The aim was to find the strain along [010] under uniaxial stress at which NaSi2N3 (Cmc2_1) has a band gap of 4.26 eV, to within 0.01 eV, using PBEsol calculations in VASP. Calculations are available only at -2.4, -1.6, -0.8 and 0 %, so the answer is limited to these settings.

The search began at 0 %, where the value is 4.22 eV. With the first run at an extreme setting giving too low a value, there was only one way to go, and -0.8 % was run next, giving 4.26 eV. This lies within the tolerance around the target of 4.26 eV, so the search ends after two runs.